We ask at which biaxial strain in the (001) plane the in-plane stress of CuRh2Se4 (spinel) reaches 2.259 GPa, within 0.200 GPa, and answer this with r2SCAN calculations in VASP. No settings other than -1.6, -0.8, +0.8 and +1.6 % were considered in the runs.

Starting at +0.8 %, the result is 1.109 GPa.

The current value is too low, and the physics offers a clear guide here: more stretching needs more tensile stress. Following this, the search turns to +1.6 %, where the value is 2.172 GPa.

That result is close enough to the target, so no further runs are needed. In total the search took two runs.